Here we search for the strain along [110] under uniaxial stress that gives GdB12 (Fm-3m) a volume per atom of 8.22 Å³, with a tolerance of 0.01 Å³, by running MACE-MPA-0 calculations in MACE. Runs are available at -1, 0, +1 and +2 % and at no other settings.

To begin, we try 0 %. The result is 8.18 Å³.

It helps to recall that stretching a crystal usually gives it more volume. With the value too low, this points us toward +2 %, which gives 8.26 Å³.

A straight line through the last two runs reaches the target at about +1.0 %. The nearest available setting is +1 %, which gives 8.22 Å³.

We are now close enough to the target of 8.22 Å³, and the search is complete after three runs.